### Screening of crystals of three elements for a target volume per atom

Among 9 crystals of three elements, a crystal with a volume per atom of 19.214 Å³, within 0.600 Å³, is sought. Candidates are calculated one after the other with PET-OMat-S in UPET.

Known values of the mean atomic mass are available for every candidate, as listed here.

| candidate | structure | mean atomic mass (u) |
|---|---|---|
| Fe9Pt2Ge | Cmmm | 80.4 |
| MgPb3Se4 | Pm-3m | 120.2 |
| Ti2CrN3 | I4/mmm | 31.6 |
| Co4RuSi10 | C2/m | 41.2 |
| Zn5Te3Se2 | R3m | 86.8 |
| ZrHfO4 | Cm | 55.6 |
| SrCaGe | Pnma | 66.8 |
| YTiO3 | P3m1 | 37.0 |
| Si4GeC3 | Cm | 27.6 |

Earlier results for crystals of three elements show that those with a higher mean atomic mass mostly have a larger volume per atom. This trend is used to guide the choice of candidates.

A first calculation was made for Si4GeC3, giving 12.811 Å³.

The value is too low. The search moves to a higher mean atomic mass. For SrCaGe, with 66.8 u, the result is 30.996 Å³.

The linear estimate based on the last two results is a mean atomic mass of about 41.4 u. Since Co4RuSi10, with 41.2 u, comes nearest among the remaining candidates, it was chosen, and 13.204 Å³ was found.

From a straight line through the last two points, the target is expected at a mean atomic mass of about 49.8 u. The run was made for ZrHfO4, whose mean atomic mass of 55.6 u is closest, giving 14.877 Å³.

The search has been concluded without a match. On the basis of the results obtained so far and the rule used to guide the search, the wanted crystal is expected to have a mean atomic mass between 55.6 u and 66.8 u, but none of the untried candidates falls in that range. The closest result, 14.877 Å³, was obtained for ZrHfO4.